The question is at which biaxial strain in the (001) plane the band gap of GeO2 (rutile) comes to 1.343 eV, within 0.008 eV. It was answered by calculations with PBE+D3(BJ)-ATM using the unnamed plane-wave code. Results can be obtained at -1, -0.5, 0, +0.5 and +1 %, and at no other settings.

A first run was made at 0 % and gave 1.383 eV. As the value was too high and the direction of change was not yet known, a second run was made at +0.5 %. It gave 1.343 eV. This result is within the tolerance, so the search was concluded.